The task is to find a defect formation energy of 1.268 eV, within 0.200 eV, among 13 point defects in crystals that contain niobium. Candidates are calculated one at a time using PBEsol in VASP 6.6.1.

Earlier calculations give the maximum shift of a host atom of each candidate:

```
candidate	crystal structure	defect	max. shift of a host atom (Å)
Nb6C5N	P-31m	C interstitial, cell of 37 atoms	0.347
Zr2HfNbO8	I-42m	Nb-on-Zr antisite, cell of 24 atoms	0.370
Ta3NbO10	Pm	O vacancy (site 8 of 10), cell of 27 atoms	0.157
Nb6AlGa	Pm-3	Al vacancy, cell of 31 atoms	0.023
Sr2TiNbO6	P4/mmm	C interstitial, cell of 31 atoms	0.821
Nb2AlCu	Pmmm	Nb-on-Al antisite, cell of 32 atoms	0.082
Nb2SnC	P6_3/mmc	C vacancy, cell of 31 atoms	0.036
TaNb3N4	Cm	Nb vacancy (site 2 of 3), cell of 23 atoms	0.154
TiNbAlC	P-6m2	C vacancy, cell of 31 atoms	0.056
Ta2NbN3	Amm2	Ta-on-Nb antisite, cell of 30 atoms	0.011
Nb4GaS8	F-43m	Nb vacancy, cell of 25 atoms	0.160
Nb2CN	P3m1	N-on-C antisite, cell of 36 atoms	0.068
HfTaNb2N4	P3m1	Nb vacancy (site 2 of 2), cell of 31 atoms	0.077
```

Earlier results for point defects in crystals that contain niobium show that those with a larger maximum shift of a host atom mostly have a higher defect formation energy. This guides the choice of candidates.

The calculation for the N-on-C antisite in Nb2CN, the first candidate, yields a defect formation energy of -2.138 eV. Too low. The next choice is the Nb-on-Zr antisite in Zr2HfNbO8, whose maximum shift of a host atom of 0.370 Å is larger, and its result is 3.202 eV. A linear estimate from the last two results gives a maximum shift of a host atom of about 0.261 Å. The closest remaining candidate is the C interstitial in Nb6C5N, at 0.347 Å, which yields 3.668 eV. With the C interstitial in Nb6C5N, the result moved away from the target despite its maximum shift of a host atom. The maximum shift of a host atom is therefore not all that counts, and we continue. To bring the value down, the next candidate has a smaller maximum shift of a host atom. This is the Nb-on-Al antisite in Nb2AlCu at 0.082 Å, giving 1.134 eV. This is within the tolerance, so this crystal is the one sought.